Si3Ge3N8 (R3): setting the volume per atom with the strain along [0001] under uniaxial stress

The question here is at which strain along [0001] under uniaxial stress the volume per atom of Si3Ge3N8 (R3) reaches 10.56 Å³, within 0.02 Å³. We answer it with PET-MAD-S 1.6 calculations in UPET. The available settings are limited to -3, -1.5, 0, +1.5 and +3 %.

The first run, at +1.5 %, gives 10.45 Å³. Our current value is too low, and stretching a crystal usually gives it more volume. The search therefore moves to +3 %, which gives 10.55 Å³. The result is close enough to the target, so we are done after two runs.